## Identifying a crystal with a specified formation energy among crystals of four elements

The question is which of 12 crystals of four elements has a formation energy within 0.0900 eV/atom of −0.4290 eV/atom. LDA calculations in SIESTA are done for one candidate at a time.

Earlier calculations provide the mean nearest-neighbour distance for all candidates, as listed below.

```
candidate	structure	mean nearest-neighbour distance (Å)
Si4Ge4PbC	R3m	2.29
Co2PdRuSi8	P4/mmm	2.32
YSc2InN4	C2/m	2.26
AlGaSbP	P3m1	2.43
Mg2Al3GaO8	R-3m	1.92
In4BSb3As2	R3m	2.56
Cd2SiGeO6	R3	1.89
FeHgPd2O4	C2/m	1.93
In4CoAg6Au	Cm	2.79
CoNiPt2Ge4	Pm	2.37
Ti3V2MoN6	Pmm2	2.05
Ga4InAsP4	R3m	2.37
```

Earlier results for crystals of four elements show that those with a larger mean nearest-neighbour distance mostly have a higher formation energy. This was used to guide the choice. Starting with Cd2SiGeO6, the calculated formation energy is −2.1731 eV/atom. Since the value is too low, the next candidate should have a larger mean nearest-neighbour distance. Co2PdRuSi8 (2.32 Å) is chosen and gives −0.4638 eV/atom. This crystal is therefore the one that was looked for.